The search seeks, among 13 crystals that contain cadmium, one with a Debye temperature of 137.11 K to within 9.00 K, calculating each candidate in turn with PBEsol in GPAW. The mean nearest-neighbour distance of each candidate, known from earlier calculations, is listed below.

| candidate | mean nearest-neighbour distance (Å) |
|---|---|
| CdPt3 (Cu3Au type) | 2.813 |
| CdSnO3 (R32) | 2.107 |
| MgZnCdSe3 (P3m1) | 2.512 |
| CsCdBr3 (cubic perovskite) | 2.966 |
| CsCdI3 (cubic perovskite) | 3.190 |
| KCdBi (P4/nmm) | 3.205 |
| CdPb2Te2S (P-3m1) | 2.976 |
| InCdBiTe (R3m) | 2.849 |
| CdCuAgSiSe4 (I-4) | 2.399 |
| CdZnS2 (P3m1) | 2.372 |
| MgZn2CdO4 (Pm) | 1.990 |
| Mg2ZnCdTe4 (P-4m2) | 2.733 |
| CaCdAu2 (Heusler) | 2.979 |

The choice is guided by earlier results for crystals that contain cadmium, in which the Debye temperature is mostly lower where the mean nearest-neighbour distance is larger.

The first calculation, of MgZnCdSe3, yields 220.92 K. The value is too high. CsCdBr3 is calculated next, because its mean nearest-neighbour distance of 2.966 Å is larger. The result is 173.30 K. Too high, so the search turns to a larger mean nearest-neighbour distance, choosing CsCdI3 (3.190 Å), which gives 138.66 K. This meets the target of 137.11 K within the tolerance, so the crystal is the one looked for.